For AlP (zinc blende), the question was which pressure would bring the maximum zone-centre phonon frequency without LO shift to 453.09 cm⁻¹, within 2.00 cm⁻¹. Runs with PBEsol in ABINIT 10.8.3 were made to settle it. Calculations were limited to the settings 0, 1.5, 3 and 6 GPa.

A first run was made at 0 GPa. It gave 436.20 cm⁻¹.

With the first run at the end of the available range and its result too low, every remaining candidate lay on one side. We took 3 GPa next and obtained 453.43 cm⁻¹. With the result inside the tolerance around the target of 453.09 cm⁻¹, the search finished after two runs.